**Screening crystals that contain boron for a given minimum direct gap**

Among 11 crystals that contain boron, one with a minimum direct gap of 2.06 eV within 0.10 eV is sought. Each candidate is calculated separately using PBE in VASP 6.6.1. Values of the mean nearest-neighbour distance from earlier calculations are available for the candidates and are summarised below.

```
candidate  structure  mean nearest-neighbour distance (Å)
GaInB2N4       P-42m                                1.758
SrSnB2O6         R-3                                1.575
Y2GaBN4           Pm                                1.820
B3AsPN          P3m1                                1.812
Al2In3BN6       P3m1                                1.902
Ca3BN3        P4/mmm                                1.910
ScBN2           P3m1                                1.698
KBe2BH2O3        R32                                1.569
SnPbB2O6         R-3                                1.578
ScB3N4            Cm                                1.556
Mg3B2Se6        Pnnm                                2.176
```

The choice was guided by earlier results for crystals that contain boron, in which a larger mean nearest-neighbour distance mostly comes with a smaller minimum direct gap. The first candidate is SnPbB2O6, with a minimum direct gap of 3.69 eV. The result is too high, so a crystal with a larger mean nearest-neighbour distance is chosen next: GaInB2N4, with 1.758 Å. It gives 1.76 eV. From the last two results, a linear estimate gives roughly 1.730 Å for the mean nearest-neighbour distance. The candidate left that comes nearest is ScBN2 (1.698 Å). It gives 2.10 eV. With this result the search is complete: this crystal is the one required.